Finding the strain along [001] under uniaxial stress that gives ScInN2 (P-4m2) the wanted band gap

I want to find the strain along [001] under uniaxial stress at which ScInN2 (P-4m2) has a band gap of 1.20 eV, to within 0.01 eV. The runs use WC in Elk. Before these calculations, all structures were relaxed with PBEsol. For reference, the settings that can be run are -1.2, 0, +1.2 and +2.4 %. Values in between cannot be computed directly.

First run: at 0 %, the value is 1.24 eV. Too high so far. Since a single run gives no direction, a second one follows at −1.2 %, with 1.28 eV. A straight line through the last two runs reaches the target at about +1.2 %. The nearest available setting is +1.2 %, which gives 1.21 eV. The target of 1.20 eV is now met within the tolerance, so the search ends after three runs.